Among 12 films that contain hydrogen, the crystal with an ionisation energy of 4.415 eV, within 0.100 eV, was searched for by calculating candidates individually with r2SCAN in VASP 6.6.1.

Prior calculations have established the band gap of all the candidates, and we summarise them as follows.

| candidate | crystal structure | film | band gap (eV) |
|---|---|---|---|
| BaH2(100) | Pnma | 13.3 Å | 3.2 |
| Cs2PtH3F3(110) | Fmm2 | 9.3 Å | 2.9 |
| NaHS(001) | P2_1/m | 11.6 Å | 4.0 |
| Si3H(111) | – | 9 Å, H-capped, H at the surface | 1.3 |
| SrGaSiH(11-20) | P3m1 | 4.2 Å | 0.8 |
| Li2HCl(11-20) | R-3m | 8.3 Å | 4.2 |
| LaHS(100) | P4/nmm | 8.1 Å | 1.7 |
| H4NF(10-10) | P6_3mc | 3.8 Å | 6.5 |
| KHF2(100) | I4/mcm | 5.5 Å | 7.9 |
| Li4HN(001) | I4_1/a | 9.8 Å | 1.2 |
| NaH(110) | rock salt | 10.2 Å | 3.5 |
| InHO2(100) | Pmn2_1 | 6.7 Å | 2.2 |

In previous work on films that contain hydrogen, crystals with a larger band gap were found for the most part to have a higher ionisation energy. This observation informed the order in which candidates were examined.

1. The initial candidate was Li2HCl(11-20), whose ionisation energy came out at 5.507 eV.
2. Since the value was too high, Cs2PtH3F3(110) was calculated next, its band gap of 2.9 eV being smaller. The result was 5.743 eV.
3. Against expectation, Cs2PtH3F3(110) took the value further from the target. The band gap therefore does not determine the outcome on its own, and the search proceeded. Since the value was too high, Li4HN(001) was calculated next, its band gap of 1.2 eV being smaller. The result was 2.429 eV.
4. A straight line through the last two results places the target at a band gap of about 2.2 eV. Of the remaining candidates, InHO2(100) (2.2 eV) comes closest, and it gave 6.914 eV.
5. Linear estimation from the two most recent results points to a band gap of about 1.6 eV. Among the remaining crystals, LaHS(100), with 1.7 eV, is closest and gave 4.341 eV.

This crystal thus satisfies the target of 4.415 eV and concludes the search.